The task is to find, among 11 crystals of three elements, one whose density equals 4.4 g/cm³ within 0.4 g/cm³. Each candidate is calculated in turn with GPAW at the PBEsol level.

Each candidate is listed with its mean atomic mass, which is known beforehand.

```
candidate,structure,mean atomic mass (u)
InHgPt,P3m1,170
NiCuIr,P3m1,105
AlCuSe2,Pmn2_1,62
In2CdSe4,I-4,94
TiSnSe4,Imma,80
Si8Ge7C,C2,47
Cd4Se3S,Cm,90
Al4As3P,Pm-3m,45
TiGeO4,Pnc2,31
In4As3P,P-4m2,89
MnFe6Pt,P4/mmm,73
```

Earlier results for crystals of three elements show that a higher mean atomic mass mostly goes with a higher density. This is used to guide the choice of candidates.

1. For TiSnSe4, the first candidate, a density of 5.5 g/cm³ is calculated.
2. As the value lies above the target, MnFe6Pt is selected, having a lower mean atomic mass of 73 u. It gives 10.3 g/cm³.
3. With MnFe6Pt, the distance to the target increases, so the mean atomic mass cannot be the only relevant quantity. The search is carried on. Since the result is too high, a lower mean atomic mass is required. The candidate Al4As3P (45 u) gives 4.3 g/cm³.

The search is ended here, since this crystal is the one sought. It was found after three runs.